We screen 9 crystals that contain titanium for a formation energy of -0.47 eV/atom, with a tolerance of 0.05 eV/atom. Each calculation uses r2SCAN in GPAW and treats a single candidate.

The table gives the mean nearest-neighbour distance of the candidates, taken from earlier calculations.

```
candidate	structure	mean nearest-neighbour distance (Å)
TiTa2NbC4	P2/m	2.212
TiTaC2	P4/mmm	2.196
ZrTi3Se8	C222	2.543
Ti4CN3	Cmmm	2.121
Ti3Zn2O8	R-3m	1.948
ZrTiAl6	I4mm	2.779
Ti3AlC2	P6_3/mmc	2.231
Ti2V2PdSi3	Pmmm	2.560
La2TiAlSe6	Fm-3m	2.656
```

Earlier results for crystals that contain titanium show that a larger mean nearest-neighbour distance mostly goes with a higher formation energy. This trend guides the choice of candidates. We compute Ti3Zn2O8 first and obtain -2.72 eV/atom. The result undershoots. A larger mean nearest-neighbour distance should help, so we take ZrTiAl6 (2.779 Å). It returns -0.48 eV/atom. This crystal is therefore the one sought, and the search ends.